**Finding the right mean nearest-neighbour distance among crystals of space group P-6m2**

We look for a crystal with a mean nearest-neighbour distance of 2.9481 Å, within 0.0300 Å, among 8 crystals of space group P-6m2, calculating one candidate after another with PBE in VASP. The table below gives the mean atomic mass, already known, for each of the candidates.

```json
[
  {"candidate": "TiTaNbN3", "mean atomic mass (u)": 61},
  {"candidate": "Sr2Ag2SbAs", "mean atomic mass (u)": 98},
  {"candidate": "Au4Si3Ge3", "mean atomic mass (u)": 109},
  {"candidate": "AlInSn4P2", "mean atomic mass (u)": 85},
  {"candidate": "ZnIn2PbO6", "mean atomic mass (u)": 60},
  {"candidate": "InAg9Sn2", "mean atomic mass (u)": 110},
  {"candidate": "Sc2CuSiN4", "mean atomic mass (u)": 30},
  {"candidate": "TiTa8AlC6", "mean atomic mass (u)": 100}
]
```

Among crystals of space group P-6m2, a higher mean atomic mass has usually gone hand in hand with a larger mean nearest-neighbour distance. That pattern steers the search.

The search opens with Au4Si3Ge3, and the result is 2.6380 Å. The last result is too low. Going to a higher mean atomic mass means InAg9Sn2, with 110 u, and its result is 2.9474 Å. This crystal is the one the search set out to find.